Calculations with r2SCAN in the unnamed plane-wave code were used to find the biaxial strain in the (110) plane at which ZnGeP2 (I-42d) attains an in-plane stress of -1.80 GPa, within 0.20 GPa. Results can be obtained at -1, -0.5, +0.5 and +1 %, and at no other settings.

A first run was made at -0.5 % and gave -0.95 GPa. Because more stretching needs more tensile stress, a value that is too high indicates on which side the next setting should lie. Accordingly, -1 % was tried, with a result of -1.93 GPa. As this falls within the tolerance, no further settings were examined. Exactly -1.80 GPa would be obtained at about -0.934 %, according to interpolation between the runs.